The biaxial strain in the (001) plane is adjusted until the mean nearest-neighbour distance of HfC (rock salt) lies within 0.003 Å of 2.286 Å. Each run uses PET-OMat-S as implemented in UPET. The search is restricted to -2.4, -1.6, -0.8 and 0 %, since runs are possible at these settings alone.

The first run, at 0 %, gives 2.322 Å.

The value obtained so far was too high. It is known that stretching a crystal usually moves its atoms apart. The next run therefore used -1.6 %, on the side this points to. It gave 2.285 Å. This result lies within the tolerance, so the search ends here.